## Matching the volume per atom of AlGaCd3SnO8 (Cm) to a goal through the biaxial strain in the (010) plane

Using PBE in SIESTA, we look for the biaxial strain in the (010) plane that brings the volume per atom of AlGaCd3SnO8 (Cm) to 13.118 Å³, with a tolerance of 0.020 Å³. The available settings are limited to -2, -1, 0, +1 and +2 %.

Our first try is at 0 %, which gives 13.228 Å³. Our current value is too high, and stretching a crystal usually gives it more volume. The search therefore moves to -2 %, which gives 13.015 Å³. Drawing a straight line through the last two results, we expect the target near -1.0 %. We take the closest available setting, -1 %, and get 13.117 Å³. This is close enough to the target, and no further runs are needed.